At which pressure does CaO (rock salt) have a transverse speed of sound of 5.067 km/s? A deviation of up to 0.010 km/s is accepted. The search uses PBEsol calculations run in VASP. Runs are possible only at the following settings: 0, 4, 8, 12 and 16 GPa.

Run 1: 12 GPa. Result: 5.048 km/s. This is below the target. A second point is needed to see the trend. It is taken at 4 GPa and gives 4.943 km/s.

The target lies the other way. The run at 16 GPa gives 5.099 km/s. The settings 12 GPa and 16 GPa are neighbours in the range. The target of 5.067 km/s lies between their results. Neither result is within the tolerance. The closer one is 12 GPa, with 5.048 km/s. A straight line between the two results reaches the target at about 13.5 GPa.

The table that follows records each run of the procedure above in its order of execution.

| pressure (GPa) | transverse speed of sound (km/s) |
|---|---|
| 12 | 5.048 |
| 4 | 4.943 |
| 16 | 5.099 |